# A target volume per atom among crystals that contain gallium

This search asks which of 12 crystals that contain gallium has a volume per atom of 10.741 Å³, within 0.800 Å³. We calculate the volume per atom with PBEsol in the unnamed code, one candidate at a time. The following table gives the known mean atomic mass for all candidates.

```
candidate            mean atomic mass (u)
AlGa2N3 (Cmc2_1)                     34.7
Ga4Ni3 (C2/m)                        65.0
La3Lu3Ga2O10 (Fmm2)                  68.9
Ga3InBBi5 (R3m)                     138.0
GaPd5P (P4/mmm)                      90.4
NbGa2SbO8 (Cm)                       40.2
Ga3InP4 (P-43m)                      56.0
Al2GaBSbAs5 (R3m)                    63.1
Ga2Ag9Sn (P-3m1)                    102.4
AlGa3Sb4 (P3m1)                      90.4
Ga2O3 (R-3c)                         37.5
Li2ScGaO4 (C2/m)                     24.1
```

This trend holds for crystals that contain gallium in earlier results: as the mean atomic mass gets higher, the volume per atom mostly gets larger. It guides which candidate comes next.

The search begins with GaPd5P, which gives 14.465 Å³. Too high, so we choose Ga4Ni3, whose mean atomic mass is lower at 65.0 u. Its result is 14.061 Å³. That is too high, so the next candidate has a lower mean atomic mass: Ga3InP4, at 56.0 u. It gives 21.363 Å³. Contrary to the rule of thumb, Ga3InP4 moves the result away from the target, so the mean atomic mass does not tell the whole story. To bring the value down, the next candidate is Li2ScGaO4, with a lower mean atomic mass of 24.1 u. It gives 9.454 Å³. A linear estimate through the last two results gives a mean atomic mass of about 27.5 u for the target. AlGa2N3, at 34.7 u, comes closest among those left and yields 11.066 Å³. With this result inside the tolerance, the search is complete.